### Target density of PdPt3Si4 (Pm) and the corresponding biaxial strain in the (010) plane

Calculations with LDA in VASP were used to find the biaxial strain in the (010) plane at which PdPt3Si4 (Pm) attains a density of 11.33 g/cm³, within 0.01 g/cm³. The settings available for the runs are limited to 0, +0.75, +1.5 and +2.25 %.

The calculation at 0 %, the first of the series, gave 11.39 g/cm³. The result up to this point was too high. This, together with the fact that stretching a crystal usually lowers its density, led to +0.75 % being calculated next, and 11.33 g/cm³ was obtained. With this, the target was reached to within the tolerance after two runs in total.